### Screening films that contain phosphorus by ionisation energy

To find which of 14 films that contain phosphorus reaches an ionisation energy of 4.200 eV (within 0.100 eV), I ran r2SCAN in the unnamed code on one candidate after another. Earlier calculations give the mean nearest-neighbour distance of each candidate, listed in the table below.

```
candidate             crystal structure    film  mean nearest-neighbour distance (Å)
BaZn2P2(100)                     I4/mmm   4.0 Å                               2.4728
BaNaP(10-10)                      P-62m  20.4 Å                               3.0732
Al3In3SbAs3P2(10-10)               P31m  12.4 Å                               2.4569
SrCaZn4P4(010)                     C2/m   8.0 Å                               2.4858
AlGa2In3P6(100)                      C2   6.0 Å                               2.3868
Al6SbAs3P2(010)                      Cm  18.2 Å                               2.4072
Ga2InAsP2(010)                     Imm2  18.0 Å                               2.4034
Al2GaAsP2(010)                     Imm2   7.8 Å                               2.3521
Ag3PSe4(100)                     Pmn2_1  11.8 Å                               2.3634
AlGa4As3P2(100)                   I-4m2   5.9 Å                               2.3863
Ga3Sb2P(010)                       Imm2  18.7 Å                               2.4607
ScPO4(100)                          I-4  14.3 Å                               1.5930
Ca2PN3(001)                        Cmce  16.8 Å                               1.8860
Al3GaP2N2(11-20)                   P3m1   3.5 Å                               1.9748
```

For films that contain phosphorus, earlier results show that those with a larger mean nearest-neighbour distance mostly have a lower ionisation energy, so I used that to guide the choice.

First I calculated Ga2InAsP2(010) and got 5.244 eV. With the value too high, the next candidate is SrCaZn4P4(010), with a larger mean nearest-neighbour distance (2.4858 Å). It yields 4.177 eV. So this is the crystal I was looking for.